Tuning the share of I replaced by Br to reach a chosen volume per atom for RbI (rock salt)

Using PBEsol in Quantum ESPRESSO 7.5, we searched for the share of I replaced by Br at which the volume per atom of RbI (rock salt) equalled 44.38 Å³ within 0.40 Å³. Calculations were limited to the settings 0, 25, 50, 75 and 100 %.

The first run, at 75 %, gave 42.44 Å³. As the first value was too low and its trend unknown, a second run was made at 50 %, which gave 44.62 Å³.

The value was within the tolerance of the target, which ended the search. An interpolation between the runs placed the exact value of 44.38 Å³ at about 52.8 %.